Which of 15 strontium vacancies has a defect formation energy of 4.567 eV, within 0.300 eV? To find out, we calculate the defect formation energy with PBE in VASP, one candidate at a time.

Before starting, it helps to look at the outward shift of the neighbours of the candidates, which earlier calculations have already provided.

| candidate | crystal structure | defect | mean outward shift of neighbours (Å) |
|---|---|---|---|
| SrN2 | I4/mmm | Sr vacancy, cell of 23 atoms | 0.1 |
| Sr3Ti2NbO9 | P4/mmm | Sr vacancy (site 2 of 2), cell of 29 atoms | 0.1 |
| Sr2SnS4 | Ama2 | Sr vacancy (6-fold site), cell of 27 atoms | 0.3 |
| Sr2NbRuO6 | I4/m | Sr vacancy, cell of 29 atoms | 0.0 |
| SrTiO3 | cubic perovskite | Sr vacancy, cell of 34 atoms | 0.1 |
| SrRuO3 | Cmcm | Sr vacancy, cell of 29 atoms | 0.1 |
| SrNi2As2 | I4/mmm | Sr vacancy, cell of 24 atoms | 0.0 |
| SrPtAs | P6_3/mmc | Sr vacancy, cell of 23 atoms | 0.0 |
| SrPd2 | cubic Laves | Sr vacancy, cell of 23 atoms | -0.1 |
| SrHfO3 | cubic perovskite | Sr vacancy, cell of 39 atoms | 0.1 |
| Sr5Al9 | R-3m | Sr vacancy (18-fold site), cell of 27 atoms | 0.0 |
| SrHfFe2O6 | R3 | Sr vacancy, cell of 39 atoms | 0.0 |
| SrPt2 | cubic Laves | Sr vacancy, cell of 23 atoms | 0.0 |
| Sr2TiO4 | Fmmm | Sr vacancy, −2% biaxial strain in the (110) plane, cell of 34 atoms | 0.1 |
| SrIrO3 | Cmcm | Sr vacancy, cell of 29 atoms | 0.1 |

To choose among the candidates, we relied on a trend seen in earlier results for strontium vacancies: a larger outward shift of the neighbours mostly goes with a higher defect formation energy.

First we calculate the Sr vacancy in SrIrO3, which gives 5.133 eV. That lies above the target, so we move to the Sr vacancy in Sr2NbRuO6, which has a smaller outward shift of the neighbours of 0.0 Å. The calculation gives 4.629 eV. So this is the crystal that was sought, and the search ends at this point.